The transverse strain of Hf5C2N3 (I4/mmm) as a function of strain along [001] under uniaxial stress

For Hf5C2N3 (I4/mmm), the strain along [001] under uniaxial stress is sought at which the transverse strain equals 0.200 % to within 0.040 %. The calculations employ PET-OMat-S and were run in UPET. Only the settings -2.4, -1.2, +1.2 and +2.4 % are open to calculation in the present work.

The initial run was made at +2.4 % and produced -0.381 %. It is established that a crystal that is stretched in one direction usually shrinks across it. Given that the value so far is too low, the next setting to examine is -1.2 %, and its result is 0.224 %. The result is within the tolerance, so no further runs are required.